We need the biaxial strain in the (0001) plane that brings the minimum direct gap of GaInSe2 (P-3m1) to 1.003 eV, within 0.050 eV. Runs are made with HSEsol in VASP. Structures were not relaxed in these runs. They had been relaxed earlier with PBE+D3(BJ). The calculations cover -2.4, -1.2, 0 and +1.2 %. No other settings are available.

Start at 0 %. Result: 1.116 eV.

Above target. We try -1.2 % to learn which way to move. It gives 1.379 eV.

The result moved away from the target. Next run is on the opposite side: +1.2 %. It gives 0.862 eV.

No available setting hits the target. 1.003 eV lies between the results of the adjacent settings 0 % and +1.2 %, and both are outside the tolerance. The nearer one is 0 %, at 1.116 eV. A linear estimate places the target at about +0.5 %.